The question is at which biaxial strain in the (001) plane the in-plane stress of Ca3In (Fm-3m) reaches −0.57 GPa, within 0.06 GPa. I answered it with calculations using r2SCAN in VASP. As for the grid, it covers -2, -1, +1 and +2 % and nothing in between, since no other settings could be run.

Starting at +2 %, the result is 0.62 GPa.
Given that more stretching needs more tensile stress and that the result is too high, −1 % is next. That run returned −0.30 GPa.
The last two results, joined by a straight line, hit the target at roughly −1.9 %. So next is −2 %, giving −0.59 GPa.
That matches −0.57 GPa within tolerance, so the search is done.